### Finding the pressure that gives Rb2S (antifluorite) the change in volume per atom we want

I searched for the pressure at which the change in volume per atom of Rb2S (antifluorite) is -19.882 %, give or take 0.700 %, using revPBE+D3(BJ) in CP2K 2026.2. For the setting itself, the options are limited to 2, 4, 6 and 8 GPa.

At 2 GPa, the first result was -9.365 %. After the first result came back too high at an end of the range, the search could only go one way. 4 GPa was next in line and returned -15.538 %.

From a linear estimate through the last two runs, the target should be at about 5.4 GPa. At 6 GPa, the nearest available setting, the result was -20.118 %. That was close enough, so the search ended after three runs.